**Strain along [110] under uniaxial stress and the volume per atom of Cs3Sb (Fm-3m)**

The task is to find the strain along [110] under uniaxial stress that brings the volume per atom of Cs3Sb (Fm-3m) to 45.905 Å³. A deviation of up to 0.040 Å³ is accepted. We use PBEsol in VASP. Only the settings -2.4, -1.2, 0, +1.2 and +2.4 % are available for runs.

First, a run at 0 %. It gives 46.234 Å³. A value that is too high calls for a change of setting. Since stretching a crystal usually gives it more volume, the change went toward -2.4 %. This gave 45.883 Å³. The result lies within the tolerance. No further runs are needed.